Which of 10 crystals of four elements has a maximum atomic spin moment of 3.65 μB, within 0.10 μB? We calculate the maximum atomic spin moment one candidate at a time with r2SCAN in the unnamed plane-wave code. A relaxation with LDA provides the crystal structures for these calculations.

The following table collects the density of states near the Fermi level of the candidates from earlier calculations.

```
candidate    structure  DOS within 0.2 eV of the Fermi level (states/eV per atom)
CoNiPt2Si2        R-3m                                                      0.317
Mn6ZnGeC2       P4/mmm                                                      0.566
MnCoNi3Pt3       P-4m2                                                      1.181
La2Mn3AuSi4      P-4m2                                                      0.385
CsTiSeS           Pmm2                                                      0.267
BaCaRu2O6         Imm2                                                      0.251
BaRu2PbO6         Imm2                                                      0.224
Ti2Sn2Pb3C3        R3m                                                      0.443
BaSrRu2O6         Imm2                                                      0.215
Mn2FeCoB4           Pm                                                      0.405
```

Earlier results for crystals of four elements show that those with a higher density of states near the Fermi level mostly have a larger maximum atomic spin moment, and this guides the choice. For La2Mn3AuSi4, the first candidate, we get 3.50 μB. Too low. We therefore turn to Ti2Sn2Pb3C3, whose density of states near the Fermi level is higher at 0.443 states/eV per atom, and obtain 1.49 μB. For Ti2Sn2Pb3C3, the value moves the wrong way despite its density of states near the Fermi level. So density of states near the Fermi level is not the only factor, and the search continues. To bring the value up, we take MnCoNi3Pt3, a crystal with a higher density of states near the Fermi level of 1.181 states/eV per atom. The result is 3.61 μB. With this result the crystal matches 3.65 μB, and the search stops after three runs.